Step by step: setting the maximum zone-centre vibration frequency of Ge (diamond) with the share of Ge replaced by Si

Our goal is a maximum zone-centre vibration frequency of 493.4 cm⁻¹ for Ge (diamond), within 5.0 cm⁻¹, and the setting we can change is the share of Ge replaced by Si. We find it by running PET-OMAD-S calculations in UPET 0.3.1. Before we look for an answer, keep in mind that calculations can only be run at a fixed set of settings, namely 0, 25, 50, 87.5 and 100 %.

To start, we run the calculation at 50 %. It gives 402.6 cm⁻¹.

The value is below the target. With only one result, we do not yet know which direction raises it, so we try 87.5 % next and get 494.4 cm⁻¹.

That result lies within the tolerance, and we can stop here. The search took two runs.